Which of 14 crystals of space group C2 has a band gap of 3.54 eV, within 0.20 eV? The band gap is calculated with PW91 in GPAW, one candidate at a time. The crystal structures were relaxed beforehand with PBEsol.

The mean atomic mass of every candidate is known beforehand:

| candidate | mean atomic mass (u) |
|---|---|
| Ti2GeO6 | 29 |
| Si3Ge3N8 | 30 |
| LaScSi2O7 | 32 |
| Sc4Te3Se3 | 80 |
| SnSiO4 | 35 |
| Ti3GeO8 | 29 |
| Hf3Si3N8 | 52 |
| Li2TaNbO6 | 38 |
| Si9Pb | 46 |
| V2MnNiO7 | 30 |
| LiCu4BiO4 | 53 |
| TiSiO4 | 23 |
| HfSnSe2S2 | 87 |
| Ti2Si3Ge | 42 |

For crystals of space group C2, earlier results show that the band gap is mostly smaller where the mean atomic mass is higher. This helps in choosing which candidate to try. First comes Ti2Si3Ge, with a band gap of 0.00 eV. That is too low, so the next candidate has a lower mean atomic mass: TiSiO4, with 23 u. It gives 3.77 eV. The value lies above the target, so the next candidate needs a higher mean atomic mass. Ti2GeO6, with 29 u, gives 3.70 eV. That matches the target of 3.54 eV, so this is the crystal sought. The search stops here.